**The biaxial strain in the (001) plane at which SiO2 (C2) reaches a given volume per atom**

The task here is to find the biaxial strain in the (001) plane at which the volume per atom of SiO2 (C2) comes to 17.780 Å³, within 0.040 Å³. We answer it by calculation with SevenNet-l3i5 in SevenNet. We are restricted to the settings -1, 0, +1 and +2 %, since these are the only ones for which calculations can be run.

The search starts at +2 %, where the calculation gives 17.894 Å³. The value so far is too high. Since stretching a crystal usually gives it more volume, the next setting lies on the side that corrects this, and it is +1 %. It gives 17.687 Å³. The search ends without a setting that meets the tolerance. The neighbouring settings +1 % and +2 % give results on either side of 17.780 Å³, and of these +1 % comes closest, with 17.687 Å³. Interpolating linearly between them places the target at about +1.4 %.